Which biaxial strain in the (010) plane gives Ta3Mo5 (Pmmm) a density of 13.35 g/cm³, within 0.04 g/cm³? Runs with PET-MAD-S 1.6 in UPET are used to find it. Runs are available only at -3, -1.5, 0, +1.5 and +3 %.

The search starts at 0 %. The result is 12.87 g/cm³. So far the result is too low. Because stretching a crystal usually lowers its density, the search moved to −3 %. That run gave 13.35 g/cm³. This is within the tolerance of the target, so the search stops.